The lattice parameter c of NbSiAs (P4/nmm) as a function of the pressure

This search aims to find the pressure at which NbSiAs (P4/nmm) attains a lattice parameter c of 7.926 Å, to within 0.004 Å, using PET-OMat-S calculations in UPET. Only the settings 0, 2, 4 and 6 GPa were available for the calculations, and any answer must be drawn from them.

A first calculation at 0 GPa gives 7.984 Å. The value so far was too high. Because pressure usually shortens the lattice parameters, the next run used 4 GPa, which gave 7.924 Å.

This meets the target of 7.926 Å within the tolerance, and the search stops. By interpolation between the runs, the setting for exactly 7.926 Å is about 3.87 GPa.